# Which strain along [100] under uniaxial stress brings TaNbP2 (Pmm2) to the target volume per atom?

At which strain along [100] under uniaxial stress does the volume per atom of TaNbP2 (Pmm2) come to 15.60 Å³, within 0.01 Å³? We answer this with PBEsol calculations in VASP. The workflow supports runs at -1, -0.5, 0, +0.5 and +1 % and at no other settings.

At 0 %, the first run gives 15.53 Å³. The value so far is too low. Since stretching a crystal usually gives it more volume, the next setting to try is +0.5 %, which gave 15.56 Å³. A linear estimate based on the last two runs gives about +1.17 %. The closest available choice is +1 %, which yields 15.60 Å³. That is within the tolerance, so the search stops here.